On the pressure required for a prescribed minimum optical phonon frequency of InF3 (R-3c)

At which pressure does the minimum optical phonon frequency of InF3 (R-3c) come to 86.62 cm⁻¹, within 5.00 cm⁻¹? This is determined from PET-MAD-S 1.6 calculations carried out in UPET 0.3.1. Only the settings 0, 5, 10 and 15 GPa are accessible to the calculations.

The search begins at 0 GPa, where the value is 118.47 cm⁻¹. The search began at an extreme of the available settings. The value obtained there was too high, which leaves only settings on one side. Of these, 5 GPa is taken next and gives 85.27 cm⁻¹. This value meets the target of 86.62 cm⁻¹ within the tolerance, and no further run is needed. The setting at which the value would be exactly 86.62 cm⁻¹ is estimated by interpolation as about 4.80 GPa.